For Ag (fcc), we look for the shear strain between [110] and [001] that brings the mean nearest-neighbour distance to 2.856 Å, within 0.002 Å. The runs are done with r2SCAN in the unnamed code. Runs can only be done at 0, +1.5, +3 and +4.5 %. Nothing in between is available.

We start at 0 % and obtain 2.902 Å. With the first run at an extreme setting giving too high a value, there was only one way to go, and +3 % was run next, giving 2.871 Å. Joining the last two results by a straight line gives about +4.5 % for the target. At +4.5 %, the nearest setting, the result is 2.856 Å. The target of 2.856 Å is met within the tolerance, and the search finishes after three runs.